The question here is what thickness of a film with (100) faces brings the minimum direct gap of ZnCd2Se2S (I-4m2) to 1.35 eV, within 0.03 eV. Runs with PBE in the unnamed code are used to find it. Calculations exist at 4.2, 6.3, 8.4 and 10.5 Å. Settings in between were not run.

At 8.4 Å, the first calculation gives 1.49 eV. This is too high. With one run it is not yet clear which way to go, so a second run is made at 4.2 Å. It gives 1.97 eV.

Going in that direction made the result worse, so the run at 10.5 Å, on the other side, comes next and gives 1.36 eV. That lies close enough to the target of 1.35 eV, so no further runs are needed.